The search looks among 11 films with (10-10) faces for one with an ionisation energy of 7.781 eV, to within 0.100 eV. Candidates are calculated one after the other with r2SCAN in VASP 6.6.1. Structural relaxation was done beforehand with PBE, a different method from that of the calculations themselves.

For each candidate, the band gap is already known from earlier calculations:

| candidate | crystal structure | film | band gap (eV) |
|---|---|---|---|
| AlN(10-10) | wurtzite | 16.3 Å | 3.198 |
| PbS(10-10) | P6_3mc | 14.2 Å | 0.881 |
| Sc2AlN3(10-10) | P-3m1 | 10.8 Å | 1.159 |
| K2PtF6(10-10) | P-3m1 | 20.4 Å | 2.904 |
| LiCl(10-10) | wurtzite | 10.2 Å | 6.490 |
| HfTiC2(10-10) | R-3m | 3.7 Å | 0.592 |
| Zn4S3O(10-10) | – | 13 Å, O at the surface | 2.103 |
| Al2GaB3P3N3(10-10) | P31m | 9.6 Å | 1.894 |
| BN(10-10) | wurtzite | 19.9 Å | 4.334 |
| ZnSe(10-10) | – | 10 Å, Se at the surface | 2.136 |
| Zn3TeSe2(10-10) | – | 10 Å, Te at the surface | 1.508 |

In earlier results for films with (10-10) faces, band gap and ionisation energy have mostly risen together, a larger band gap going with a higher ionisation energy. This helps decide which candidate to try.

1. Starting with Sc2AlN3(10-10), the ionisation energy comes out at 4.020 eV.
2. That is too low, so a crystal with a larger band gap comes next: LiCl(10-10), whose band gap is 6.490 eV. It gives 7.845 eV.

The search ends with LiCl(10-10), whose value of 7.845 eV is close enough to 7.781 eV, after two runs.